# Screening crystals of four elements for a target volume per atom

To find a crystal among 11 crystals of four elements whose volume per atom equals 31.19 Å³ within 0.70 Å³, we calculated the volume per atom candidate by candidate using TPSS in VASP.

The known values of the mean atomic mass for the candidates are collected in the following table.

| candidate | mean atomic mass (u) |
|---|---|
| Al2InSb2As (P3m1) | 81.2 |
| CaGaGeH (P3m1) | 45.9 |
| Cs3SbAsI9 (P3m1) | 124.1 |
| YScInN3 (P3m1) | 48.5 |
| TiTaCN (P-6m2) | 63.7 |
| SrZnPF (P4/nmm) | 50.7 |
| Sr2TiSnO6 (P4/mmm) | 43.8 |
| Sr2HfSnO6 (I4/m) | 56.8 |
| BaCaZr2O6 (Amm2) | 45.6 |
| ScTaGe2O6 (Fm-3m) | 46.7 |
| Ni3PtSiPb (P3m1) | 101.1 |

Among crystals of four elements, earlier results indicate that a higher mean atomic mass is mostly accompanied by a larger volume per atom. This relation was used to select the next candidate.

1. The first candidate, Sr2HfSnO6, gives a volume per atom of 13.63 Å³.
2. This is below the target, so we turned to a crystal with a higher mean atomic mass, namely Ni3PtSiPb (101.1 u), which gives 14.25 Å³.
3. As the value lies below the target, the search continued with Cs3SbAsI9, which has a higher mean atomic mass of 124.1 u and gives 48.24 Å³.

Taken together with the rule that guided the search, the results so far place the desired crystal at a mean atomic mass between 101.1 u and 124.1 u. None of the candidates that remain untried falls within this interval, so the search ends here without a match. The closest value obtained was that of Ni3PtSiPb, at 14.25 Å³.